The question is which of 14 crystals that contain gallium has a band gap of 1.363 eV, within 0.100 eV. I calculated the band gap for one candidate at a time, with PBE in CP2K.

The formation energy of every candidate is already known from earlier calculations. I have listed them below.

```
candidate,structure,formation energy (eV/atom)
AlGaTl4Sb6,Pm,0.050
YAlGaN3,Imm2,-0.849
Sc2GaN3,Cm,-1.304
ScGaO3,Cm,-2.601
YGaO3,R3c,-2.639
GaCuBiI,P6_3mc,0.168
Y2GaAg,P4/mmm,-0.488
Al2GaSbAs2,I-4m2,-0.325
TiGa3N4,Pm-3m,-0.331
Y3Al2GaO9,P-3m1,-2.909
GaInBAs3,P3m1,0.082
GaAlAs2,C2,-0.425
Al2Ga3As3N2,Imm2,-0.319
AlGaIn2P4,P3m1,-0.381
```

Among crystals that contain gallium, a higher formation energy mostly goes with a smaller band gap. That is what earlier results show. It guided my choice here.

GaCuBiI came first. Its band gap is 0.000 eV. That is too low. So the next candidate has a lower formation energy: YAlGaN3, at -0.849 eV/atom. It gives 1.361 eV. That matches the target of 1.363 eV. The search ends with this crystal, after two runs.